## Finding the biaxial strain in the (0001) plane at which GaP (wurtzite) attains a chosen density

Using PBE+D4 in VASP, I searched for the biaxial strain in the (0001) plane at which the calculated density of GaP (wurtzite) equals 4.21 g/cm³ to within 0.01 g/cm³. Calculations can be carried out only at the following settings: -1.5, -1, -0.5 and 0 %.

My first run used 0 % and gave a value of 4.18 g/cm³. It is known that stretching a crystal usually lowers its density. As my value so far was too low, I moved to -0.5 %, where the calculation gave 4.21 g/cm³. With this value inside the tolerance, I stopped the search after two runs in total.